### Choice of the biaxial strain in the (010) plane for a given mean nearest-neighbour distance of CuAg5Sn2 (Pmm2)

We search for the biaxial strain in the (010) plane that brings the mean nearest-neighbour distance of CuAg5Sn2 (Pmm2) to 2.9053 Å ± 0.0020 Å. All runs use PBE in VASP 6.6.1. Calculations can be done at -3, -2, -1 and 0 % only.

The first run, at 0 %, gives 2.9251 Å. So far the value is too high. We know that stretching a crystal usually moves its atoms apart. The search therefore moves to -2 % and obtains 2.9049 Å. The target is met within the tolerance, and the search is complete. An interpolation between runs puts the exact value of 2.9053 Å at about -1.96 %.